# Adjusting pressure to reach a target mean nearest-neighbour distance in Ba2SnPbO6 (P4/mmm)

Target for this search: a mean nearest-neighbour distance of 2.2404 Å for Ba2SnPbO6 (P4/mmm), within 0.0020 Å, set by choosing the pressure. The runs are done with PBEsol in VASP 6.6.1. Runs are possible only at the following settings: 0, 2.5, 5 and 10 GPa.

The search begins at 10 GPa, which gives 2.2092 Å. Our value at this stage is too low, and pressure usually brings the atoms closer together. The next setting is therefore 2.5 GPa, with a result of 2.2416 Å. With this result inside the tolerance, no further runs are needed.